# Finding the right biaxial strain in the (010) plane for a target minimum direct gap of Si2N2O (Cmc2_1)

The question here: at what biaxial strain in the (010) plane does the minimum direct gap of Si2N2O (Cmc2_1) reach 5.5 eV, within 0.1 eV? We answer it with PBEsol calculations in VASP. Keep in mind that the runs are limited to -3.6, -2.4, -1.2 and 0 %.

We start at 0 % and get 4.9 eV. We started at the edge of the range and landed too low. From here the search can only go one way, so we try -1.2 %. This gives 5.1 eV. From a linear estimate, the target should lie near -3.6 %. The closest setting available is -3.6 %, giving 5.5 eV. This is within the tolerance, and no further runs are needed.